**A search by mean nearest-neighbour distance among crystals that contain zirconium**

Target: a mean nearest-neighbour distance of 2.265 Å, within 0.020 Å. Candidates: 11 crystals that contain zirconium. Method: HSE06 in the unnamed plane-wave code, one calculation at a time. The mean atomic mass of each candidate is already known:

| candidate | mean atomic mass (u) |
|---|---|
| Zr4CN3 (Cmmm) | 52.4 |
| Zr3HfCN3 (Pm-3m) | 63.3 |
| ZrTiNbN3 (Imm2) | 45.7 |
| Zr3NbN4 (Pm-3m) | 52.8 |
| Zr2SiGeO8 (I-4m2) | 34.3 |
| MgZrO3 (Imma) | 32.7 |
| ZrWO4 (Pc) | 56.5 |
| ScZrTaO6 (P4_2nm) | 45.9 |
| Zr3Mn3Ir3SiGe2 (Imm2) | 99.0 |
| Zr3AlN (Cmcm) | 62.9 |
| Zr2AlN (R-3m) | 55.9 |

For crystals that contain zirconium, a higher mean atomic mass mostly goes with a larger mean nearest-neighbour distance. We use this to pick the next candidate.

1. For ScZrTaO6, the first candidate, the calculation gives 2.011 Å.
2. The last result is too low. So a crystal with a higher mean atomic mass is next: Zr3HfCN3, with 63.3 u. It gives 2.292 Å.
3. The last two results define a straight line. It meets the target near a mean atomic mass of 61.6 u. Closest left: Zr3AlN, at 62.9 u, giving 2.385 Å.
4. For Zr3AlN the value went the wrong way. The rule of thumb failed here. The mean atomic mass is not the only factor. The search continues. Since the result is too high, the next candidate has a lower mean atomic mass. This is Zr3NbN4, with 52.8 u. Its result: 2.258 Å.

The tolerance is met, so this is the crystal we wanted.